Search over pressure for FeCoNiPt (Pmmm). Goal: mean nearest-neighbour distance = 2.571 Å within 0.001 Å. Runs: PBE, VASP. Runs are available only at 0, 1.5, 3, 4.5 and 6 GPa.

First run at 0 GPa gives 2.578 Å.
Because pressure usually brings the atoms closer together, a value that is too high calls for a step toward 1.5 GPa. Run at 1.5 GPa: 2.572 Å.
That meets the tolerance. No further runs needed.